## Which of the crystals of four elements reaches a wanted formation energy

Using r2SCAN in VASP 6.6.1, I calculate the formation energy of 15 crystals of four elements one at a time until one gives -0.49 eV/atom within 0.10 eV/atom.

From earlier calculations, I already have the mean nearest-neighbour distance for every candidate:

```
candidate   structure  mean nearest-neighbour distance (Å)
Na2SrPbS4       I-42m                               2.6283
Cs2RbBiF6       Fm-3m                               2.5391
GaAgHg2S4      Pmn2_1                               2.3877
Cu2AgAuSn2     P4/mmm                               2.7059
AlW6SiC4        P-6m2                               2.2269
Ta2Nb2VC5         R3m                               2.1930
Cd3HgTe3Se         Cm                               2.7588
TaNbMo2P4        Amm2                               2.4756
Hf6GeSnC6         R3m                               2.1831
Cs2PtCl3F3       Fmm2                               2.3994
LuAl2GaO6      P4/mmm                               1.9684
ZrHfSi2O8        Imm2                               1.8030
HfTi3NbN5        Imm2                               2.1446
CuAuBiSb         P3m1                               2.7140
CaHfAl2O6       I-42m                               1.9462
```

In earlier results for crystals of four elements, the formation energy mostly rises with the mean nearest-neighbour distance, so a larger mean nearest-neighbour distance points to a higher formation energy. I picked candidates on that basis.

HfTi3NbN5 comes first, and its formation energy is -1.81 eV/atom.

To bring the value up, I pick TaNbMo2P4, with a larger mean nearest-neighbour distance (2.4756 Å), and get -0.85 eV/atom.

A linear estimate gives a mean nearest-neighbour distance of about 2.5997 Å. The nearest remaining candidate is Na2SrPbS4 with 2.6283 Å, and its result is -1.19 eV/atom.

Contrary to the rule of thumb, Na2SrPbS4 took the value further from the target. The mean nearest-neighbour distance clearly does not decide everything, and I go on. Since the value is below the target, I choose Cd3HgTe3Se, whose mean nearest-neighbour distance is larger at 2.7588 Å. Its result is -0.49 eV/atom.

With this result, the search is complete. This is the crystal I was after.